## Search over thickness of a film with (10-10) faces for a target density of states near the Fermi level in Ru (hcp)

The target is a density of states near the Fermi level of 1.046 states/eV per atom ± 0.020 states/eV per atom for Ru (hcp). The thickness of a film with (10-10) faces is varied, and each setting is evaluated with PBEsol in GPAW. The runs are restricted to the settings 4.7, 9.3, 14 and 18.6 Å.

Starting at 4.7 Å gave 1.356 states/eV per atom. A value that was too high was obtained with the first run, which used an extreme setting. Settings on one side only are left to be tried. 9.3 Å was run next and yielded 1.317 states/eV per atom. The change was in the right direction but insufficient, and 14 Å was therefore tried next, yielding 1.229 states/eV per atom. The step was too small. A run further along, at 18.6 Å, resulted in 1.048 states/eV per atom. This is within the tolerance of the target, and the search was ended after four runs.

For reference, the runs described above are tabulated below in order of execution.

| thickness (Å) | DOS within 0.2 eV of the Fermi level (states/eV per atom) |
|---|---|
| 4.7 | 1.356 |
| 9.3 | 1.317 |
| 14 | 1.229 |
| 18.6 | 1.048 |